Steering the band gap of Al2O3 (R-3c) with the biaxial strain in the (0001) plane

This search looks for the biaxial strain in the (0001) plane that gives Al2O3 (R-3c) a band gap of 8.30 eV, within 0.04 eV. Each run is a calculation with G0W0@PBE in VASP. The crystal structures were relaxed beforehand with PBEsol. The calculations could be run only at 0, +0.75, +1.5 and +2.25 %.

The first run, at +2.25 %, gives 8.03 eV. The first result, from an end of the range, was too low. All remaining settings lie on one side of it. The next choice is +1.5 %. That run returns 8.30 eV. The value falls within the tolerance. With two runs, the search is complete.